# Tuning the density of La2MnAlO6 (P4/mmm) by pressure

At which pressure does the density of La2MnAlO6 (P4/mmm) come to 7.114 g/cm³, within 0.030 g/cm³? Calculations with PBEsol in VASP 6.6.1 are used to answer this. No runs can be made at settings other than 0, 4, 8 and 16 GPa.

The search begins at 0 GPa, which gives 6.868 g/cm³.
So far the result is too low. It is known that pressure raises the density. This points to 8 GPa as the next setting, and it gives 7.127 g/cm³.
The value falls inside the tolerance, which ends the search.